## Search over pressure for a given density of TaNb4N5 (C2/m)

This search determines the pressure that gives TaNb4N5 (C2/m) a density of 10.227 g/cm³ within 0.020 g/cm³. Each run is a PBEsol calculation in VASP. Results can be obtained for 0, 5, 10 and 15 GPa, and for no setting in between or beyond.

Starting at 0 GPa, the result is 9.809 g/cm³. The next run uses 5 GPa and gives 9.952 g/cm³. It was chosen because the value so far is too low and pressure raises the density. The last two runs define a straight line that meets the target at about 14.6 GPa. Running at the nearest available setting, 15 GPa, gives 10.229 g/cm³. This meets the target within the tolerance. The search ends after three runs.

The table lists the runs above in the sequence in which they were made.

```
pressure (GPa)	density (g/cm³)
0	9.809
5	9.952
15	10.229
```